## How the shear strain between [100] and [010] sets the mean nearest-neighbour distance of K2BrCl (C2/m)

Using optB88-vdW in SIESTA, we will search for the shear strain between [100] and [010] at which the mean nearest-neighbour distance of K2BrCl (C2/m) comes to 3.152 Å, allowing a deviation of 0.004 Å. Before you choose, check which settings are available. The calculations exist only for 0, +2.25, +4.5 and +6.75 %.

As a first run, we take 0 %. This gives 3.177 Å. Because we started at an extreme setting and the result was too high, there is only one direction left to go. Next comes +4.5 %, which gives 3.122 Å. Using a straight line through the two latest results, the estimate is about +2.0 %. The closest setting we can use is +2.25 %, and it yields 3.153 Å. Here the result matches the target of 3.152 Å within the tolerance, and the search ends.